Which of 14 crystals that contain magnesium comes to a band gap of 3.001 eV, within 0.200 eV, was determined through successive r2SCAN calculations in VASP 6.6.1, one candidate per run. The candidates and their formation energy, as known from earlier calculations, are set out below.

| candidate | formation energy (eV/atom) |
|---|---|
| MgHg4Te4Se (I-4) | -0.3639 |
| MgZnSi2GeO8 (Cm) | -2.4716 |
| Mg2SeS (Fmmm) | -1.5605 |
| Mg2Co3Pt3C2 (P-4m2) | -0.1019 |
| MgHg3O4 (Pm) | -0.8795 |
| MgSnN2 (R3m) | -0.4010 |
| MgSn2SeS2 (I4/mmm) | -0.7493 |
| LiMg2Ag3 (P-3m1) | -0.2018 |
| MgCd2C3N6 (C2/m) | -0.3138 |
| CsMg4P3 (P4/mmm) | -0.8129 |
| MgAu3 (Cu3Au type) | -0.3966 |
| MgHf2O5 (Cmcm) | -3.6662 |
| Mg3ZnO4 (Cmmm) | -2.6720 |
| Mg3Zn2HgSe2S4 (Cm) | -1.1228 |

For crystals that contain magnesium, earlier calculations indicate that the band gap is mostly smaller where the formation energy is higher. The search made use of this.

Starting with MgAu3, the calculation gives a band gap of 0.000 eV. This is too low, so a crystal with a lower formation energy is taken next: MgZnSi2GeO8, with a formation energy of -2.4716 eV/atom. It gives 3.115 eV. This crystal is therefore the one that was sought, and the search ended there.